Out of 9 crystals that contain germanium, the aim was to find one with a Young's modulus of 139.79 GPa, allowing 7.00 GPa. Candidates were calculated one after another with MACE-MPA-0 in MACE. From earlier calculations, the volume per atom was available for all candidates, as shown here.

```
candidate,structure,volume per atom (Å³)
Ge9Sn,R3m,24.476
PdPtSiGe,Cm,15.789
Ta3Si4Ge2C5,Cm,12.634
PtRu3Si3Ge,Pm,14.426
TaWSi2Ge2,Cm,14.886
SiGePb,P3m1,27.982
LaNbGe2O8,I-4m2,13.103
Ge3SnTeSe3,P4/mmm,25.089
HfGeO4,P4/nbm,10.403
```

Among crystals that contain germanium, earlier results showed that the Young's modulus was mostly lower where the volume per atom was larger. The search followed this trend.

A first run was made for Ge3SnTeSe3, giving 71.11 GPa. The value lay below the target, so the search moved to a smaller volume per atom. For PdPtSiGe, with 15.789 Å³, the calculation gave 139.31 GPa. With the value inside the tolerance around the target of 139.79 GPa, this crystal was the answer, found after two runs.